I wanted to find which of 9 crystals that contain lead has a maximum zone-centre phonon frequency without LO shift of 508 cm⁻¹, within 20 cm⁻¹, calculating the maximum zone-centre phonon frequency without LO shift for one candidate at a time with PBEsol in Quantum ESPRESSO. For each candidate, the volume per atom from earlier calculations is as follows.

| candidate | structure | volume per atom (Å³) |
|---|---|---|
| TiPb2O4 | I4/mmm | 13.81 |
| Y3PbC | Pm-3m | 22.88 |
| BaPbO3 | cubic perovskite | 15.70 |
| Ca2PbN2 | I4/mmm | 17.04 |
| SnPbO3 | P4mm | 13.73 |
| SiGe2Pb | P-4m2 | 25.81 |
| SiPb2 | fluorite | 28.34 |
| PtPbTeSe | R3m | 24.93 |
| MgPbSeS | R3m | 22.88 |

To choose among the candidates, I rely on earlier results for crystals that contain lead, which show that those with a larger volume per atom mostly have a lower maximum zone-centre phonon frequency without LO shift.

My first calculation was for MgPbSeS. It gave 232 cm⁻¹.

Since the value falls short of the target, I took TiPb2O4, whose volume per atom is smaller at 13.81 Å³. The result was 505 cm⁻¹.

This crystal is the one I was looking for.